Screening of single layers that contain chlorine by electron affinity

From a set of 12 single layers that contain chlorine, a crystal with an electron affinity of 4.23 eV, allowing a deviation of 0.08 eV, is to be found. Each candidate is calculated individually in GPAW at the r2SCAN level.

Below, each candidate is listed with its mean nearest-neighbour distance from earlier calculations.

```
candidate,mean nearest-neighbour distance (Å)
PbCl2,2.92
VCl3,2.38
VClO,2.11
CrCl3,2.35
GaTeCl,2.34
CoCl2,2.44
BiCl3,2.74
InCl3,2.53
AsTeCl,2.74
VCrCl6,2.36
MnCl2,2.54
ZrCl2,2.62
```

For single layers that contain chlorine, it is known from earlier results that a larger mean nearest-neighbour distance is mostly accompanied by a smaller electron affinity. This trend is used to select the next candidate. The search starts with PbCl2, which gives 4.12 eV. A smaller mean nearest-neighbour distance is sought in the next candidate because the last result lies below the target. This leads to BiCl3, with 2.74 Å, which gives 4.25 eV. This crystal is therefore accepted as the one looked for, and the search is concluded.